### Biaxial strain in the (100) plane and the band gap of MgZn2O3 (Cm)

The task is to locate the biaxial strain in the (100) plane for which the band gap of MgZn2O3 (Cm) equals 1.33 eV, with a tolerance of 0.01 eV. All runs use LDA in SIESTA 5.4.2. The geometries come from an earlier relaxation with r2SCAN. Because the runs were restricted to 0, +1.2, +2.4 and +3.6 %, intermediate settings are not considered here.

The search begins at +2.4 %, where the result is 1.43 eV. Because the value exceeds the target and one run gives no direction, the next calculation is made at 0 %, with the result 1.58 eV. A straight line through the last two runs reaches the target at about +4.0 %. The nearest available setting is +3.6 %, which gives 1.33 eV. This lies within the tolerance, and the search ends.